The question addressed here is what biaxial strain in the (100) plane gives InCuBr4 (C2/m) a mean nearest-neighbour distance of 2.6957 Å, within 0.0020 Å. It is answered by a sequence of rev-vdW-DF2 calculations in VASP 6.6.1. Calculations are available only at the following settings: -2.4, -1.2, 0, +1.2 and +2.4 %.

Starting at −1.2 %, the value obtained is 2.6657 Å. So far the result is too low. It is known that stretching a crystal usually moves its atoms apart. The search therefore moves to 0 %, which yields 2.6740 Å. A linear estimate based on the last two results places the target near +3.1 %. The closest setting that can be used is +2.4 %, and it yields 2.6947 Å. With this result inside the tolerance, the search is complete after three runs.